Using LDA in SIESTA 5.4.2, we calculate the elastic constant C11 of 14 crystals with the rock-salt structure one by one until a value of 195.30 GPa, within 20.00 GPa, is found. As a starting point, earlier calculations supply the formation energy of each candidate, summarised below.

| candidate | formation energy (eV/atom) |
|---|---|
| MgO | -3.1459 |
| SnTe | -0.3004 |
| ZnO | -1.7521 |
| CdS | -0.6625 |
| TaC | -0.7374 |
| GeTe | -0.0883 |
| TiAs | -0.9183 |
| InAs | -0.0983 |
| CdSe | -0.5078 |
| GaN | -0.5603 |
| ZnSe | -0.4168 |
| SnS | -0.6135 |
| HfC | -1.0887 |
| TiC | -0.9980 |

Earlier results for crystals with the rock-salt structure show that those with a higher formation energy mostly have a lower elastic constant C11. We use this to guide the choice among the candidates.

Starting with SnS, we obtain an elastic constant C11 of 169.74 GPa. To raise the value, the next candidate is TaC, with a lower formation energy, namely -0.7374 eV/atom. Its result is 828.83 GPa. The result lies above the target, and we therefore turn to a crystal with a higher formation energy: CdS, whose formation energy is -0.6625 eV/atom. It gives 186.66 GPa. This crystal therefore meets the target of 195.30 GPa within the tolerance, and the search ends after three runs.